Which of the 11 crystals of three elements reaches a density of 3.0 g/cm³, within 0.1 g/cm³? To answer this, r2SCAN+D3(BJ) calculations in VASP are run for one candidate at a time. For every candidate, the known mean atomic mass is given in the following table.

| candidate | structure | mean atomic mass (u) |
|---|---|---|
| HfSeS | P-3m1 | 97 |
| TaPtSe4 | P-3m1 | 115 |
| Al2GaP3 | P3m1 | 36 |
| GaTeCl | Pnnm | 78 |
| MgGeSb2 | R-3m | 85 |
| PtSnS4 | P3m1 | 74 |
| TiSn2S6 | C2/m | 53 |
| Ti4Te3Se5 | Pm | 81 |
| WMo3S8 | Pm | 61 |
| In4Se3S | P1 | 91 |
| La2Te2S | R-3m | 113 |

Earlier results for crystals of three elements show that those with a higher mean atomic mass mostly have a higher density, and this guides the choice.

Starting with La2Te2S, the calculation gives 5.3 g/cm³. This is too high, so a crystal with a lower mean atomic mass is next: PtSnS4, with 74 u. It gives 5.8 g/cm³. Against the rule of thumb, PtSnS4 takes the result further from the target. The mean atomic mass alone does not decide, and the search goes on. With the result too high, TiSn2S6 is chosen for its lower mean atomic mass of 53 u. It yields 4.0 g/cm³. A straight line through the last two results puts the target at a mean atomic mass of about 41 u. Of those left, Al2GaP3 comes nearest (36 u), and it gives 3.0 g/cm³. Here the search stops, since this crystal meets the target within the tolerance.